**Search over biaxial strain in the (0001) plane for the target volume per atom of MoP (NiAs type)**

Objective: find the biaxial strain in the (0001) plane at which the volume per atom of MoP (NiAs type) reaches 14.503 Å³, within 0.040 Å³. Method: PBEsol calculations in VASP 6.6.1. The accessible settings are limited to -2, -1, 0, +1 and +2 %.

A first calculation at 0 % returns 14.147 Å³.

Value so far: too low. Known behaviour: stretching a crystal usually gives it more volume. Next setting: +2 %, result 14.514 Å³. The target of 14.503 Å³ is met within tolerance, and the search stops here.